At which thickness of a film with (010) faces does the mean nearest-neighbour distance of CsRbAu2Se2 (Amm2) reach 2.816 Å, within 0.002 Å? This was determined by PBE calculations in VASP. The setting may take the values 3.6, 7.2, 10.8 and 14.3 Å and no others.

The first run, at 14.3 Å, gives 2.822 Å.

With the first run at the outermost setting and its value too high, only settings on the opposite side are left to consider. The next run, at 7.2 Å, gives 2.807 Å.

The target lies between the results at 7.2 Å and 14.3 Å, so the next run is at 10.8 Å, which gives 2.816 Å.

This result is close enough to the target, within the stated tolerance, and the search ends at this point.